# Matching a desired minimum direct gap across crystals that contain aluminium

The aim was to identify, among 9 crystals that contain aluminium, a crystal whose minimum direct gap is 0.9 eV to within 0.1 eV, with each candidate calculated in turn by SCAN in VASP.

From earlier calculations, the volume per atom is available for all candidates. These values are listed below.

```
candidate	structure	volume per atom (Å³)
LuAl3O6	R3	9.4
AlInO3	I4/mcm	9.8
AlInSbAs	R3m	28.7
AlInAs2	P3m1	25.4
Y3Al3Ga2N8	Pm	13.1
MgAl2SnO6	R32	9.4
Al3BSb4	P-4m2	26.4
ZrAl2PbO6	R32	10.3
AlInP2	R3m	22.8
```

For crystals that contain aluminium, earlier results indicate that the minimum direct gap is mostly smaller where the volume per atom is larger. We use this to guide the choice. The first candidate is AlInSbAs, with a calculated minimum direct gap of 0.3 eV. Since the result falls short of the target, we moved to a smaller volume per atom and calculated AlInAs2 (25.4 Å³), obtaining 0.9 eV. The search therefore ends with this crystal, which is the one that was sought.